Our target is a transverse speed of sound of 2.239 km/s, within 0.050 km/s, among 16 crystals that contain cobalt. The transverse speed of sound is calculated one crystal at a time with SevenNet-0 in SevenNet 0.13.0. Earlier calculations give us the volume per atom of every candidate, listed below.

```
candidate      structure  volume per atom (Å³)
ThCo2Ge2          P4/nmm                  16.7
CoW                 R-3m                  13.4
Co3Ni3Cu2           P4mm                  11.1
Ta2Co             I4/mcm                  15.6
ZrCo2        cubic Laves                  13.8
Co3W3Si2Ge         P-62m                  13.1
Co2RhIr             R-3m                  12.6
MnCo3B4               Pm                   7.9
InFe2Co4Ge          R-3m                  12.5
MgCo2O3             Imm2                  12.3
LiCoIrSi            P3m1                  11.6
CoAg2          CdI2 type                  15.5
In6Co2CuAu3         P2/m                  20.7
Co3IrSi4              R3                  11.7
CoNi2Pd            P-6m2                  12.2
Co3Rh         Cu3Au type                  11.6
```

For crystals that contain cobalt, earlier results suggest a simple rule: a larger volume per atom mostly means a lower transverse speed of sound. We follow it here.

Our first calculation, for CoW, gives 1.925 km/s.

The value is too low. Going to a smaller volume per atom, the next candidate is Co3IrSi4 at 11.7 Å³, giving 2.865 km/s.

A linear estimate from the last two results points to a volume per atom of roughly 12.8 Å³. The closest remaining candidate is Co2RhIr, at 12.6 Å³, which gives 2.173 km/s.

Going by a straight line through the last two points, a volume per atom of about 12.5 Å³ should hit the target. The nearest candidate left is InFe2Co4Ge (12.5 Å³), giving 2.205 km/s.

That matches 2.239 km/s within the tolerance, so this crystal is our answer.